Screening point defects in crystals that contain tantalum by change in volume per atom

We search 11 point defects in crystals that contain tantalum for one with a change in volume per atom of 0.41 %, within 0.06 %, and calculate the change in volume per atom with PBE+D3(BJ) in the unnamed plane-wave code for one candidate at a time.

The candidates and their distances to the site's neighbours, known from earlier calculations, appear in the table.

```
candidate	crystal structure	defect	mean distance to neighbours (Å)
HfTaSe3S	Cm	25% Sb	2.858
HfTaSeS3	P3m1	Y-doped, cell of 24 atoms	2.628
TaWSe2S2	P3m1	Bi-doped, cell of 24 atoms	2.904
TaWSe3S	P3m1	Cl-doped, cell of 24 atoms	2.566
TaPt3Se6S2	Pm	Sb-doped, cell of 36 atoms	2.734
TaNbTe2S2	P-6m2	12.5% Br	2.646
TaSeS	P3m1	P-doped, cell of 36 atoms	2.468
TaWSeS3	P3m1	25% Nb	2.512
TaSnSe2S2	Pm	Cl-doped, cell of 24 atoms	2.770
TaW3Se4S4	P3m1	Al-doped, cell of 36 atoms	2.560
HfTaTeSe3	Pm	12.5% Y	2.777
```

For point defects in crystals that contain tantalum, earlier results show that the change in volume per atom mostly rises with the distance to the site's neighbours, with a larger distance to the site's neighbours giving a larger change in volume per atom. This steers the search.

The search begins with Y-doped HfTaSeS3. Its change in volume per atom is 0.75 %. The last value lies above the target, so the next candidate needs a smaller distance to the site's neighbours. We choose Cl-doped TaWSe3S (2.566 Å), which gives 0.39 %. The result identifies this crystal as the one sought, which completes the search.